Searching crystals that contain indium for a wanted band gap

Goal: a band gap of 2.420 eV, within 0.100 eV. Candidates: 10 crystals that contain indium. Method: PBE in GPAW 26.7.0, one candidate per run. Before these calculations, the structures had been relaxed with LDA. We already have the mean atomic mass for all candidates. They are listed here.

| candidate | structure | mean atomic mass (u) |
|---|---|---|
| ScGaIn2O6 | R3 | 44 |
| AlGaIn2Sb4 | R3m | 102 |
| In4AsP3 | Amm2 | 78 |
| Ti2InAg | P4mm | 80 |
| ScGaIn4N6 | P3m1 | 55 |
| InCoTeSe | P3m1 | 95 |
| AlInO3 | C2/m | 38 |
| Sc2GaInO6 | P-3m1 | 37 |
| In2Se3 | P6_1 | 93 |
| ScAl4InN6 | Cm | 29 |

Among crystals that contain indium, earlier results link mean atomic mass and band gap: those with a higher mean atomic mass mostly have a smaller band gap. This helps us pick.

For ScAl4InN6, the first candidate, the band gap is 2.749 eV.

The result is above the target. Next: a crystal with a higher mean atomic mass, namely Sc2GaInO6 (37 u). Result: 2.373 eV.

So Sc2GaInO6 is the answer. Its value of 2.373 eV meets the target of 2.420 eV.